## Finding the strain along [100] under uniaxial stress that gives SnO2 (rutile) a target transverse strain

For SnO2 (rutile) we ask which strain along [100] under uniaxial stress gives a transverse strain of 0.355 % within 0.080 %. The answer comes from a series of PBEsol calculations carried out in VASP. The available settings are -2, -1, +1 and +2 %, and no others can be used for a run.

The first run, at -2 %, gives 0.757 %. At this point the value is too high. Recall that a crystal that is stretched in one direction usually shrinks across it. Following this, we move to -1 %, which gives 0.383 %. The target is met at -1 %, where the result is 0.383 %. In all we needed two runs.